The question is which of 11 crystals that contain molybdenum has an elastic constant C33 of 660 GPa, within 20 GPa. I calculate the elastic constant C33 with PBE in the unnamed code, one candidate at a time. We already have the volume per atom for every candidate from earlier calculations. They are:

```
candidate          volume per atom (Å³)
TiMoN2 (P6_3/mmc)                   9.9
MoN (WC type)                      10.2
K2RuMoO6 (P4/mmm)                  12.2
TaWMoN3 (R3)                       10.5
CsYWMoO8 (P3m1)                    22.6
NbMoN2 (P-3m1)                     10.5
NbMoN2 (P3m1)                      10.5
TaW6Mo (R-3m)                      16.3
TaMoC2 (P4/mmm)                    10.8
WMoC (I-4m2)                       12.5
WMoN2 (P6_3/mmc)                   10.2
```

Among crystals that contain molybdenum, a larger volume per atom mostly goes with a lower elastic constant C33, according to earlier results. That guides which candidate I try. My first calculation is for NbMoN2 (P-3m1) and gives 759 GPa. Too high, so I move to a larger volume per atom. WMoC has 12.5 Å³ and comes out at 484 GPa. The linear estimate from the last two results points to a volume per atom of about 11.2 Å³. TaMoC2 is nearest among those left, with 10.8 Å³, and comes out at 673 GPa. It falls within the tolerance, so this crystal is the one, found after three runs.